## Finding the biaxial strain in the (001) plane that gives SiGeSn2O8 (P2/m) a target effective hole mass

We search for the biaxial strain in the (001) plane that brings the effective hole mass of SiGeSn2O8 (P2/m) to 1.57 mₑ within 0.07 mₑ, using PBEsol in VASP 6.6.1. Runs are available at 0, +1.5, +3 and +4.5 % and at no other setting.

We start at 0 % and obtain 1.36 mₑ. The opening run at the edge of the range returns a value below the target. That leaves settings on one side only, and +3 % comes next, with a result of 2.00 mₑ. A straight line through the two latest points meets the target near +1.0 %. At +1.5 %, the closest available setting, we obtain 1.53 mₑ. This falls inside the tolerance, and no further run is needed.